### Finding the share of Ga replaced by Sc at which GaAlN2 (R3m) reaches a wanted refractive index

Using the unnamed code with PBEsol, we search for the share of Ga replaced by Sc at which the refractive index of GaAlN2 (R3m) equals 2.284, allowing 0.008. Runs can be performed at 0, 33.3, 66.7 and 100 %, but not at any intermediate setting.

A first run at 100 % gives 2.451. Starting from an extreme setting, the first result came out too high. This leaves the settings on one side only, and the next run, with 66.7 %, yields 2.410. We moved in the right direction but fell short, and try 0 % next. It gives 2.286. This is within the tolerance, so the search ends here after three runs.